Which of 10 crystals of three elements has a mean nearest-neighbour distance of 3.02 Å, within 0.03 Å? The mean nearest-neighbour distance is calculated one candidate at a time with SCAN+rVV10 in VASP.

We already have the mean atomic mass for every candidate, as follows.

```
candidate              mean atomic mass (u)
Ti5NbC3 (P31m)                         40.9
Cd2TeSe (I-42d)                       107.8
LiZnAs (half-Heusler)                  49.1
Mg4Te3S (Cm)                           64.0
PdSnS (Pca2_1)                         85.7
Ti3SnO8 (C222)                         32.5
Pb2SeS (R-3m)                         131.4
AlAgSe2 (R-3m)                         73.2
Ba4CdO5 (I4/m)                         74.2
Li2NbF6 (P-31m)                        24.5
```

Earlier results for crystals of three elements show that those with a higher mean atomic mass mostly have a larger mean nearest-neighbour distance. This guides the choice.

The first candidate is Ti5NbC3. Its mean nearest-neighbour distance comes out at 2.12 Å. Too low. Next is Cd2TeSe, whose mean atomic mass is higher at 107.8 u. The result is 2.69 Å. The value is below the target, so we pick a higher mean atomic mass. Pb2SeS has 131.4 u and gives 3.00 Å. This crystal matches the target. No further candidates are needed.